The question for this part of the work was which of 12 crystals of three elements reaches a minimum direct gap of 1.39 eV, within 0.10 eV. We answered it with rSCAN calculations in VASP, one candidate after another. Structural relaxation had already been carried out with PBE before these values were calculated.

The mean atomic mass of every candidate is already known and is listed in the table below.

\begin{tabular}{lr}
\hline
candidate & mean atomic mass (u) \\
\hline
SiGeO4 (C2) & 27.45 \\
ZrTiSe4 (P-4m2) & 75.83 \\
GeSn3O8 (Cmmm) & 46.40 \\
La2MgO4 (I4/mmm) & 52.30 \\
BaPdF4 (I4/mcm) & 53.29 \\
Pb5SeS4 (C2/m) & 124.32 \\
Al2SbAs (R3m) & 62.66 \\
TiSiO4 (Cmmm) & 23.32 \\
PdPbF4 (I4/mcm) & 64.94 \\
HfGe5N8 (Pm) & 46.69 \\
CaZrO3 (cubic perovskite) & 35.86 \\
ScAlP2 (R3m) & 33.47 \\
\hline
\end{tabular}

Earlier results for crystals of three elements show that those with a higher mean atomic mass mostly have a smaller minimum direct gap, and this was used to guide the choice of candidates.

The first candidate was La2MgO4, whose minimum direct gap came out as 3.03 eV. This is too high, so we turned next to a crystal with a higher mean atomic mass, namely PdPbF4, whose mean atomic mass is 64.94 u. It gave 1.32 eV. This is the crystal that was sought, so the search ended here after two runs.